Matching a required volume per atom within a set of crystals that contain rubidium

Which of 15 crystals that contain rubidium has a volume per atom of 35.17 Å³, within 0.90 Å³? Candidates were calculated one at a time using PBE in VASP 6.6.1.

For all candidates, the mean atomic mass was available beforehand, as listed below.

```
candidate,mean atomic mass (u)
RbGeN (C2/m),57
RbGeBr2 (P-6m2),79
RbSi2 (CdI2 type),47
Rb2Ge3 (I4_132),78
RbP3 (Cu3Au type),45
RbAu2 (P6/mmm),160
RbY2 (fluorite),88
RbP3 (Pm-3n),45
Rb2ZrH4 (R-3m),38
RbHoBr4 (P6/mmm),95
RbPd (P2_1/m),96
RbV2 (P6/mmm),62
RbBr (P1),83
Rb2ZrH4 (P-4m2),38
RbCrCl3 (cubic perovskite),49
```

Among crystals that contain rubidium, earlier data showed mean atomic mass and volume per atom mostly rising together: a higher mean atomic mass usually meant a larger volume per atom. Candidates were picked accordingly.

Rb2ZrH4 (R-3m) was calculated first. Its volume per atom came out at 21.36 Å³.

With the result too low, the search moved to a higher mean atomic mass: RbHoBr4 (95 u), which gave 32.20 Å³.

To bring the value up, a higher mean atomic mass was needed. RbPd, at 96 u, was calculated and returned 35.68 Å³.

The result met the target of 35.17 Å³ within the tolerance, so this was the crystal being sought.